### A worked example: setting the mean nearest-neighbour distance of ZrHfSe4 (single layer) through the biaxial strain in its plane

We wish to determine the biaxial strain in its plane that brings the mean nearest-neighbour distance of ZrHfSe4 (single layer) to 2.705 Å, to within 0.001 Å. The calculations are made in GPAW with PBE. Only the settings 0, +1, +2 and +3 % are available for the calculations.

A first calculation is made at 0 %. The result is 2.689 Å.

Our result is too low, and we use what is known to decide the next step. As stretching a crystal usually moves its atoms apart, the appropriate setting is +2 %. With it we obtain 2.705 Å. The result meets the target of 2.705 Å within the tolerance, and no further runs are needed.